# Which of the crystals of space group R-3m reaches a given mean nearest-neighbour distance

This section searches 12 crystals of space group R-3m for a mean nearest-neighbour distance of 3.08 Å within 0.03 Å. Each candidate is calculated in turn with PBEsol in VASP. For all candidates, the mean atomic mass is known in advance, as the following table shows.

```
candidate   mean atomic mass (u)
Bi                        208.98
Cd6AsP3                    84.23
Li3AgSe2                   47.77
Ti3NO3                     29.37
TaCu                      122.25
Co2PF                      41.96
Al3Ir                      68.29
Fe6SiSn                    60.23
Li3Al2                     14.96
MgHf2B6                    49.57
MnFeCo3Pd3                 75.86
RhRu4                     101.44
```

The choice follows a trend from earlier results for crystals of space group R-3m: where the mean atomic mass is higher, the mean nearest-neighbour distance is mostly larger as well.

The first candidate is Al3Ir, and its mean nearest-neighbour distance comes out as 2.62 Å.

The value falls short of the target, so we move to RhRu4, whose mean atomic mass of 101.44 u is higher. It gives 2.64 Å.

We continue with Bi, whose mean atomic mass is higher at 208.98 u, because the last result is too low. This yields 3.08 Å.

The value lies within the tolerance, so this is the crystal in question and no further candidates need checking.